Looking for a shear modulus of 73.86 GPa within 5.00 GPa among 14 crystals that contain yttrium, calculating one candidate at a time with r2SCAN in the unnamed code. For a start, here is the volume per atom of each candidate from earlier calculations.

```
candidate   structure  volume per atom (Å³)
ErYCu2        Heusler                20.348
YAl3N4          Pm-3m                10.353
YGa3N4          Pm-3m                11.110
Y2ScInN4         R-3m                13.299
Y2Au2SO3           Pm                18.240
Y3ZnTlP4        P-43m                30.193
Y2Sc3AlN6        C2/m                12.007
Y3Sc2InSb6       P3m1                28.206
YScO3          Pmn2_1                11.656
La2YScO6       P2_1/c                14.293
YAs         rock salt                24.702
YScN2          P4/mmm                13.131
Y2Sc3AlN6          C2                12.121
YTiSn          P4/nmm                24.106
```

For crystals that contain yttrium, past results show volume per atom and shear modulus mostly moving in opposite directions: a larger volume per atom, a lower shear modulus. That steers the search.

1. Starting with ErYCu2: 37.47 GPa.
2. Below target. Next is La2YScO6, with a smaller volume per atom (14.293 Å³). Result: 72.89 GPa.

That settles it: this is the crystal we were looking for.